The aim is to find the biaxial strain in the (001) plane giving Sc2Al3InN6 (Amm2) a density of 4.993 g/cm³, accurate to 0.010 g/cm³. Each run is a PET-OMAD-S calculation in UPET. Only the settings -2, -1, 0, +1 and +2 % are available for runs.

Starting at 0 %, the result is 5.056 g/cm³.

So far the result is too high, and we know that stretching a crystal usually lowers its density. That points to +1 % as the next setting. It gives 4.997 g/cm³. That is close enough to the target of 4.993 g/cm³, and the search stops after two runs.